For Mo2SeS3 (single layer), we search for the biaxial strain in its plane that brings the film height to 3.28 Å. A result within 0.01 Å counts as a match. The method is r2SCAN, and the program is GPAW 26.7.0. Only the following settings are possible for the runs: -2.4, -1.2, 0, +1.2 and +2.4 %.

The first run is at 0 %. It gives 3.26 Å. This is below the target. We cannot yet tell which way to move. A second run at -2.4 % gives 3.31 Å.

A linear estimate from the last two runs gives about -1.0 %. The closest setting we have is -1.2 %. The run there gives 3.28 Å. This is within the tolerance of the target, so the search ends.